Using FLEUR MaX-R8.1 with LDA (VWN), we screen 10 crystals that contain palladium one by one for a maximum atomic spin moment of 2.7 μB within 0.1 μB. Geometries come from an earlier relaxation with PBE.

Previously calculated densities of states near the Fermi level of the candidates are given below.

```
candidate           DOS within 0.2 eV of the Fermi level (states/eV per atom)
Co2CuPd (P4mm)                                                           0.93
NiPd (R-3m)                                                              1.74
CoPdPtRu (Pmmm)                                                          1.64
Co2Cu4PdPt (P4mm)                                                        0.78
Mn2ZnPd (P4/mmm)                                                         0.67
MnCo2Pd (P4mm)                                                           0.82
CoNiPdPt (Pmmm)                                                          1.52
FeCo2Pd (P4mm)                                                           0.91
Co2Pd (CdI2 type)                                                        0.92
Fe3Pd (Cu3Au type)                                                       1.17
```

Earlier results for crystals that contain palladium show that a higher density of states near the Fermi level mostly goes with a smaller maximum atomic spin moment, which guides the choice. The first candidate, MnCo2Pd, gives 3.4 μB. Too high. A higher density of states near the Fermi level is needed, so Fe3Pd (density of states near the Fermi level 1.17 states/eV per atom) is calculated, giving 2.7 μB. This crystal is the one sought, and the search ends.